At which share of O replaced by S does the volume per atom of Al2CO (R3m) reach 15.4 Å³, within 0.1 Å³? Calculations with MACE-MPA-0 in MACE answer this. Each candidate setting must come from this list: 0, 50, 75 and 100 %.

A first calculation at 100 % yields 15.6 Å³. The search starts at an extreme setting, and the value there is too high. That leaves only one direction to go. Setting 50 % comes next and yields 14.6 Å³. With 50 % and 100 % on either side of the target, we choose 75 % between them and obtain 15.1 Å³. No setting meets the target. The neighbours 75 % and 100 % bracket 15.4 Å³, but both miss it by more than the tolerance allows. Of the two, 100 % comes closest with 15.6 Å³, and a straight line between them crosses the target near 90 %.